For Co4RuSi10 (R-3m), the question is at which strain along [0001] under uniaxial stress the uniaxial stress reaches −4.9 GPa, within 0.5 GPa. Calculations with PBE in VASP answer it one run at a time. Only the following settings can be computed: -3, -1.5, +1.5 and +3 %.

We begin at +1.5 %, which gives 2.6 GPa. The value so far is too high. Since more stretching needs more tensile stress, the next setting to try is −1.5 %, on the side this points to. It gives −2.6 GPa. A linear estimate from the last two runs puts the target near −2.8 %. The nearest setting we can use is −3 %, and it yields −5.1 GPa. With this, the target of −4.9 GPa is met within the tolerance, and no further runs are needed.